Screening crystals that contain aluminium for a target mean nearest-neighbour distance

Calculations with MACE-MPA-0+D3(BJ) in MACE are used to identify which of 15 crystals that contain aluminium has a mean nearest-neighbour distance of 1.578 Å, within 0.020 Å. The candidates are treated one at a time. For all candidates, the mean atomic mass is available beforehand. The values are as follows.

```
candidate     structure  mean atomic mass (u)
Al2In3N5          I-4m2                    47
Zn2Al2GaInO8       C2/m                    36
Al4SbP3           P-43m                    40
AlGa5In2O12          P1                    40
AlInS3              R32                    48
Al8Te3Se3S2        P3m1                    56
AlIn2Se3             P1                    82
LuSc2AlO6         P-6m2                    39
Mg2Al2Te2S3       P-3m1                    50
Sc2Al2InN5          R3m                    33
AlGaIn2O6         P-6m2                    42
AlInAg2O4         P-6m2                    53
BaScAlB2O7           R3                    29
ScAlCdO4            R3m                    35
Zn2Al3GaO8         R-3m                    29
```

Among crystals that contain aluminium, a higher mean atomic mass has mostly gone with a larger mean nearest-neighbour distance in earlier results, and the search makes use of this. For Al4SbP3, the first candidate, the calculated mean nearest-neighbour distance is 2.405 Å. The result lies above the target. Moving to a lower mean atomic mass, the next candidate is BaScAlB2O7, at 29 u, and it gives 1.584 Å. This crystal is therefore the one sought, and the search ends.